Question: at what share of Br replaced by Cl does the volume per atom of CsPbBr3 (cubic perovskite) reach 39.591 Å³, within 0.300 Å³? I answered this with PBE calculations in Quantum ESPRESSO 7.5. The setting can only take the values 0, 33.3, 66.7 and 100 %.

Starting at 100 % gives 37.678 Å³.

Too low at the extreme setting means the remaining settings are all on one side. The next run uses 66.7 % and returns 39.543 Å³.

That is close enough to 39.591 Å³ to be within the tolerance, so no further runs are needed.